This section finds the biaxial strain in the (0001) plane at which Sr3P2O8 (R-3m) has a minimum direct gap of 8.76 eV, within 0.01 eV. The runs use PBE0@PBE in GPAW. Before these calculations, the structures were relaxed with LDA. The calculations cover only the settings -0.8, 0, +0.8 and +1.6 %.

The first setting is 0 %. It gives 8.70 eV. This is below the target. A second run, at +1.6 %, is needed to find the direction. It gives 8.56 eV. A linear estimate from the last two runs puts the target near -0.69 %. The closest available setting is -0.8 %, which gives 8.76 eV. The result is close enough to the target. The search took three runs.